# Selecting from crystals that contain sulfur by minimum direct gap

Among 13 crystals that contain sulfur, one with a minimum direct gap of 2.8 eV (tolerance 0.1 eV) is sought. The minimum direct gap is calculated candidate by candidate using PBEsol+D3 in GPAW. Previously calculated values of the mean nearest-neighbour distance are as follows for each candidate.

<table>
<tr><th>candidate</th><th>mean nearest-neighbour distance (Å)</th></tr>
<tr><td>Al2CdS4 (spinel)</td><td>2.417</td></tr>
<tr><td>ZnS (zinc blende)</td><td>2.299</td></tr>
<tr><td>Zn4Te2SeS (P-42m)</td><td>2.416</td></tr>
<tr><td>LiGaS2 (R3m)</td><td>2.377</td></tr>
<tr><td>Na3PS4 (I-43m)</td><td>2.342</td></tr>
<tr><td>Al2SeS (P-3m1)</td><td>2.374</td></tr>
<tr><td>LiS2ClO2 (Imm2)</td><td>1.755</td></tr>
<tr><td>Ga2SeS (P-6m2)</td><td>2.395</td></tr>
<tr><td>GaIn5Se5S (P3m1)</td><td>2.578</td></tr>
<tr><td>GaInS2 (R3m)</td><td>2.424</td></tr>
<tr><td>CdZnS2 (P3m1)</td><td>2.351</td></tr>
<tr><td>SiS2 (Ibam)</td><td>2.140</td></tr>
<tr><td>ZnAl2S4 (spinel)</td><td>2.323</td></tr>
</table>

In earlier results for crystals that contain sulfur, those with a larger mean nearest-neighbour distance have mostly had a smaller minimum direct gap. This trend, which holds for crystals that contain sulfur, is used to guide the choice.

1. Ga2SeS is tried first and gives 1.0 eV.
2. Since this lies below the target, the next candidate is SiS2, with a smaller mean nearest-neighbour distance of 2.140 Å. It gives 2.8 eV.

That matches the target of 2.8 eV, and the search stops after two runs.